Among 12 crystals of space group R-3m, the aim is to find a crystal with a minimum direct gap of 0.859 eV, within 0.090 eV. Each candidate is calculated in turn, using TPSS in VASP. Structural relaxation was carried out earlier with PBE, and the relaxed structures served as input for these calculations. Each candidate's mean atomic mass is already known and serves as a guide. The values are listed below.

```json
[
  {"candidate": "CsPt2Se3", "mean atomic mass (u)": 126.7},
  {"candidate": "Mg2AsBr", "mean atomic mass (u)": 50.9},
  {"candidate": "TlSbTe2", "mean atomic mass (u)": 145.3},
  {"candidate": "Pb2TeSe", "mean atomic mass (u)": 155.2},
  {"candidate": "AlCuO2", "mean atomic mass (u)": 30.6},
  {"candidate": "LiAlO2", "mean atomic mass (u)": 16.5},
  {"candidate": "Sc4InN5", "mean atomic mass (u)": 36.5},
  {"candidate": "ZrRuN2", "mean atomic mass (u)": 55.1},
  {"candidate": "ScAlN2", "mean atomic mass (u)": 25.0},
  {"candidate": "LuTlTe2", "mean atomic mass (u)": 158.6},
  {"candidate": "YGa4N5", "mean atomic mass (u)": 43.8},
  {"candidate": "TlBiTe2", "mean atomic mass (u)": 167.1}
]
```

In earlier results for crystals of space group R-3m, crystals whose mean atomic mass is higher mostly have a minimum direct gap that is smaller, which serves as a guide for the selection.

The first candidate is ScAlN2, whose minimum direct gap comes out as 2.608 eV.

Since the result lies above the target, a crystal with a higher mean atomic mass is taken next: ZrRuN2, at 55.1 u, which gives 0.914 eV.

This crystal satisfies the target within the tolerance, which ends the search after two runs.